The volume per atom of crystals that contain mercury and the selection of a candidate

Which of 9 crystals that contain mercury has a volume per atom of 15.3 Å³, within 0.6 Å³, is settled here by calculating the candidates one after another with SevenNet-0+D3(BJ) in SevenNet. For all candidates, the known mean atomic mass is given in the following table.

<table>
<tr><th>candidate</th><th>mean atomic mass (u)</th></tr>
<tr><td>ZnHg2Te2Se (I-4m2)</td><td>133.5</td></tr>
<tr><td>MgHg3Se4 (Pm)</td><td>117.7</td></tr>
<tr><td>MnHgSe2 (Cm)</td><td>103.4</td></tr>
<tr><td>Cd2HgF6 (C2/c)</td><td>59.9</td></tr>
<tr><td>CdHgTeS (P3m1)</td><td>118.2</td></tr>
<tr><td>ZnHgI4 (P-4m2)</td><td>128.9</td></tr>
<tr><td>MgCdHgO3 (Cm)</td><td>64.2</td></tr>
<tr><td>MgHg3S4 (Pm)</td><td>94.3</td></tr>
<tr><td>HgF (I4/mmm)</td><td>109.8</td></tr>
</table>

Among crystals that contain mercury, a higher mean atomic mass has mostly gone with a larger volume per atom in earlier results, and the choice of candidates follows this. The first candidate is ZnHgI4, with a volume per atom of 37.8 Å³. With the value too high, Cd2HgF6 follows, having a lower mean atomic mass of 59.9 u. It gives 13.8 Å³. Drawing a straight line through the last two results places the target near a mean atomic mass of 64.2 u. The closest remaining candidate is MgCdHgO3, with 64.2 u, which yields 15.3 Å³. Here the tolerance is met, and this crystal is the one that was looked for.